Which of the crystals that contain phosphorus reaches the wanted minimum direct gap

Out of 10 crystals that contain phosphorus, one with a minimum direct gap of 7.089 eV is sought, within 0.080 eV. Each candidate is calculated in turn with PBE0 in the unnamed plane-wave code. Before these calculations, the structures had been relaxed with PBEsol. The mean atomic mass is already known for every candidate:

```
candidate         mean atomic mass (u)
RbCd4P3 (R-3m)                   78.50
Ta2NbPO10 (Pmm2)                 46.13
KCd4P3 (R-3m)                    72.71
Al5GaP6 (Pmm2)                   32.54
AlGaIn4P6 (P3m1)                 61.82
In2AsP (Pm)                      83.88
Al7AsP6 (Cm)                     32.12
Ga5AsP4 (R3m)                    54.74
PH4F (P6_3mc)                     9.00
Ga2AsP (Pm)                      61.34
```

Earlier results for crystals that contain phosphorus show that those with a higher mean atomic mass mostly have a smaller minimum direct gap. This guides the choice of the next candidate.

1. The first candidate is Ta2NbPO10. Its minimum direct gap comes out as 3.080 eV.
2. Too low. The search moves to a lower mean atomic mass and takes PH4F (9.00 u). Its result is 7.070 eV.

This crystal meets the target, which ends the search after two runs.